Search among crystals of three elements for a target transverse speed of sound

This entry searches 9 crystals of three elements for one with a transverse speed of sound of 4.58 km/s, within 0.09 km/s. Candidates are calculated one by one with PBEsol in VASP. Earlier calculations give the mean nearest-neighbour distance of each candidate:

| candidate | mean nearest-neighbour distance (Å) |
|---|---|
| LiIn2Ru (Heusler) | 2.78 |
| Mg4CdS5 (I-4m2) | 2.45 |
| Hf3TaB8 (P6/mmm) | 2.02 |
| Li8Se3S (Pm-3m) | 2.51 |
| VMoN2 (Pmm2) | 2.09 |
| NbCoRu2 (P4/mmm) | 2.67 |
| Ge4Te3Se (Pm-3m) | 2.91 |
| BaLi2Se2 (I4/mmm) | 2.72 |
| In4As3P (P-43m) | 2.59 |

For crystals of three elements, earlier results indicate that the transverse speed of sound is mostly lower where the mean nearest-neighbour distance is larger. The search uses this to decide which candidate to try.

The first candidate is Ge4Te3Se. Its transverse speed of sound is 2.67 km/s. Too low, so the search moves to a smaller mean nearest-neighbour distance. Mg4CdS5 has 2.45 Å and gives 2.59 km/s. The rule of thumb fails for Mg4CdS5. Its result lies further from the target. Other things than the mean nearest-neighbour distance matter too. Search continues. To bring the value up, Hf3TaB8 follows, whose mean nearest-neighbour distance of 2.02 Å is smaller. Result: 4.58 km/s. This crystal meets the target. Done.